## Matching a set defect formation energy: survey of gallium vacancies in crystals that contain phosphorus

The task is to find which of 15 gallium vacancies in crystals that contain phosphorus has a defect formation energy of 3.15 eV, to within 0.10 eV. The defect formation energy is calculated for one candidate at a time with PET-OMat-S in UPET.

Previous calculations provide the outward shift of the neighbours for each candidate, as follows.

```
candidate,crystal structure,defect,mean outward shift of neighbours (Å)
Al3Ga3As4P2,P3m1,"Ga vacancy (site 2 of 3), cell of 35 atoms",-0.217
Ga6Sb3AsP2,P3m1,"Ga vacancy (site 6 of 6), cell of 35 atoms",-0.526
Ba2GaSnP,P2_1/m,"Ga vacancy, cell of 29 atoms",-1.918
AlGa3P2N2,Cm,"Ga vacancy (next to 2 N), cell of 31 atoms",0.268
Ga3AsP2,P-4m2,"Ga vacancy (site 3 of 4), cell of 23 atoms",-0.072
Ga6PN5,P3m1,"Ga vacancy (site 6 of 6), cell of 35 atoms",0.295
Ga5InAs4P2,P3m1,"Ga vacancy (site 3 of 5), cell of 35 atoms",-0.590
AlGa3InP5,R3m,"Ga vacancy (site 1 of 3), cell of 39 atoms",-0.090
GaIn3P4,P-43m,"Ga vacancy, cell of 31 atoms",-0.216
Ga6Sb2As3P,Cm,"Ga vacancy (next to 1 As, 2 P and 1 Sb), cell of 23 atoms",-0.184
AlGaInP3,P3m1,"Ga vacancy (site 1 of 2), cell of 35 atoms",-0.039
Al3GaAs2P2,Pm,"Ga vacancy, cell of 31 atoms",-0.052
AlGa4As4P,Cm,"Ga vacancy (site 4 of 4), cell of 29 atoms",-0.142
Ga2AsP,P3m1,"Ga vacancy (site 5 of 6), cell of 35 atoms",-0.049
AlGa3P4,Pmm2,"Ga vacancy (site 2 of 2), cell of 31 atoms",-0.113
```

Past results for gallium vacancies in crystals that contain phosphorus suggest that a larger outward shift of the neighbours mostly means a higher defect formation energy, and this is used to guide the search.

1. Starting with the Ga vacancy in Al3GaAs2P2, the defect formation energy comes out at 4.39 eV.
2. Being too high, this points towards a smaller outward shift of the neighbours. The candidate the Ga vacancy in Ga5InAs4P2, with an outward shift of the neighbours of -0.590 Å, gives 1.45 eV.
3. The straight line through the two latest results meets the target at an outward shift of the neighbours of about -0.279 Å. Among the remaining crystals the Ga vacancy in Al3Ga3As4P2, with -0.217 Å, is closest, and its result is 3.08 eV.

That identifies the crystal sought. The search is complete after three runs.